The aim is to find the biaxial strain in the (100) plane at which the density of BaSr2Ru3O9 (P4/mmm) reaches 6.920 g/cm³, within 0.006 g/cm³. This is determined by calculations with PBEsol in Quantum ESPRESSO. Calculations are available only at the following settings: -1.6, -0.8, 0 and +0.8 %.

A first calculation is carried out at 0 %. It gives 6.905 g/cm³. The present value is too low. As stretching a crystal usually lowers its density, the appropriate next setting is -0.8 %. The calculation at this setting gives 6.922 g/cm³. This value agrees with the target of 6.920 g/cm³ within the tolerance, so no further run is required. By interpolation between the runs, exactly 6.920 g/cm³ corresponds to a setting of approximately -0.706 %.